## Finding the share of Se replaced by O that gives ZnSe (zinc blende) a target longitudinal speed of sound

We search for the share of Se replaced by O that brings the longitudinal speed of sound of ZnSe (zinc blende) to 4.365 km/s within 0.070 km/s, using PBEsol in VASP 6.6.1. Runs are available at 0, 25, 50, 75 and 100 % and at no other setting.

Our first run uses 25 % and returns 4.584 km/s. The result is too high. One point does not fix the direction, so we test 0 %, which yields 4.389 km/s. That meets the target of 4.365 km/s within the tolerance, and the search stops after two runs.